Which biaxial strain in the (010) plane gives AlPO4 (P2_1) an in-plane stress of 1.49 GPa, within 0.20 GPa? Calculations with PBE, carried out in VASP, settle this. Runs can be carried out at -3, -1.5, +1.5 and +3 %, and at no other setting.

At +1.5 %, the first calculation gives 0.80 GPa. The value so far is too low. It is known that more stretching needs more tensile stress. The next run therefore uses +3 %, which gives 1.56 GPa. With this value the target is reached within the tolerance. The search is complete. Between the runs, the value would equal 1.49 GPa at roughly +2.86 %.